## Which of the crystals that contain magnesium has the desired effective electron mass

Which of 14 crystals that contain magnesium has an effective electron mass of 0.46 mₑ, within 0.03 mₑ? To answer this, PBEsol calculations are run in VASP 6.6.1 on one candidate after another.

Earlier calculations provide the band gap of each candidate, and the table below summarises them.

```
candidate              band gap (eV)
Mg4Te2SeS (Pmm2)                 1.7
MgZn2S3 (I-4m2)                  2.4
Mg4CdO5 (I-4m2)                  1.8
K4Mg4Sb3As (I4mm)                1.2
Mg6ZnSe7 (R-3m)                  1.0
Ca2MgC3N6 (C2/m)                 3.6
Mg3ZnO4 (R-3m)                   3.3
Mg2ZnCd4Se7 (R3m)                0.8
Mg3ZnSeS3 (Pm)                   2.5
MgZnC2N4 (I2_12_12_1)            3.7
SrMgHfTiO6 (Pmm2)                2.6
MgAl2GeN4 (I-4)                  3.0
Mg2Cd2HgSe5 (R3m)                0.4
Mg8TeSeS6 (Pm)                   1.9
```

Earlier results for crystals that contain magnesium indicate that a larger band gap mostly goes together with a larger effective electron mass. The choice of candidates was based on this. Starting with MgAl2GeN4, the calculated effective electron mass is 0.27 mₑ. Since the result lies below the target, the next candidate should have a larger band gap. This is MgZnC2N4, with 3.7 eV, and its calculation gives 0.80 mₑ. A straight line through the last two results puts the target at a band gap of about 3.3 eV. Of the remaining candidates, Mg3ZnO4 comes nearest, with 3.3 eV, and it gives 0.33 mₑ. A linear estimate from the two most recent results places the target near a band gap of 3.4 eV. Among the crystals left, Ca2MgC3N6, with 3.6 eV, is closest and yields 0.62 mₑ. Within the four runs that were made, no crystal reached the target. The remaining window for the band gap, bounded by 3.3 eV below and 3.6 eV above, follows from the results and from the rule that directed the search, and none of the untried candidates lies inside it. The nearest value obtained was that of Mg3ZnO4, 0.33 mₑ.